To establish the biaxial strain in the (001) plane at which the maximum zone-centre phonon frequency without LO shift of Si2GeC (P-4m2) equaled 633.6 cm⁻¹ to within 2.0 cm⁻¹, a series of PBE calculations was run in GPAW 26.7.0. Only the settings -2, -1, 0, +1 and +2 % were available for the calculations.

The search began at 0 %, which gave 608.8 cm⁻¹.

As the value lay below the target and its dependence on the setting was not yet known, a second point at +2 % was calculated. It gave 586.7 cm⁻¹.

Drawing a straight line through the last two points gave an estimate of about −2.2 %. The nearest available setting was −2 %, which gave 633.8 cm⁻¹.

This met the target of 633.6 cm⁻¹ within the tolerance, completing the search after three runs.